**Selecting from crystals that contain gallium by minimum direct gap**

The workflow calculates the minimum direct gap of 8 crystals that contain gallium, one at a time. It stops when a result lies within 0.1 eV of 2.6 eV. The calculations use PBEsol in the unnamed plane-wave code.

For each candidate, the volume per atom is already known from earlier calculations. The table shows these values.

| candidate | volume per atom (Å³) |
|---|---|
| Al5GaAs3P3 (P3m1) | 21.57 |
| Al2Ga3Sb4As (Imm2) | 27.51 |
| Ga2In4As3P3 (Cm) | 24.83 |
| ScGaO3 (R3c) | 10.58 |
| Sc2GaN3 (P3m1) | 12.45 |
| AlGa2InP4 (R3m) | 21.48 |
| Ga3AsP2 (P-4m2) | 20.92 |
| YAl3Ga2N6 (Cm) | 11.87 |

Among crystals that contain gallium, a larger volume per atom mostly goes with a smaller minimum direct gap. The search uses this to choose the next candidate.

1. Candidate one is AlGa2InP4. It yields 0.9 eV.
2. Since the value is too low, the next crystal needs a smaller volume per atom. Sc2GaN3 has a volume per atom of 12.45 Å³. Its calculated value is 0.8 eV.
3. For Sc2GaN3, the value went the wrong way. The volume per atom alone does not determine the result. The search goes on. Since the value is too low, the next crystal needs a smaller volume per atom. ScGaO3 has a volume per atom of 10.58 Å³. Its calculated value is 4.0 eV.
4. A straight line through the last two results puts the target at a volume per atom of about 11.40 Å³. Among the remaining candidates, YAl3Ga2N6 comes nearest, at 11.87 Å³. It gives 2.6 eV.

This crystal is the one that was looked for. The search ends here.